Searching crystals that contain silicon for a wanted band gap

In this part we want to find which of 10 crystals that contain silicon has a band gap of 1.25 eV, within 0.20 eV. The band gap is calculated for one candidate at a time with r2SCAN in VASP. All crystal structures come from an earlier relaxation with PBE.

The known mean atomic mass values of the candidates are these:

```
candidate      structure  mean atomic mass (u)
LiBe2SiGe         P4/nmm                 25.14
SiGe2SnO8             P2                 35.00
La2Al2Au6SiSn       C2/m                138.37
Si3N4              I-43d                 20.04
Si3GeC2               C2                 30.15
SiO2            P4_32_12                 20.03
SiSn                Pmm2                 73.40
SiSnC2               R3m                 42.70
Zr2SiGeO8           Cmm2                 34.26
WSi              WC type                105.96
```

Earlier results for crystals that contain silicon show that those with a higher mean atomic mass mostly have a smaller band gap. We used this to guide which candidate to try. For Si3N4, our first candidate, we get a band gap of 4.66 eV. Since this is too high, the next candidate should have a higher mean atomic mass. We chose SiSn (73.40 u) and got 0.00 eV. This is too low, so next we tried a crystal with a lower mean atomic mass: SiSnC2, whose mean atomic mass is 42.70 u. It gives 1.23 eV. Since this is within the tolerance of the target, we can stop here.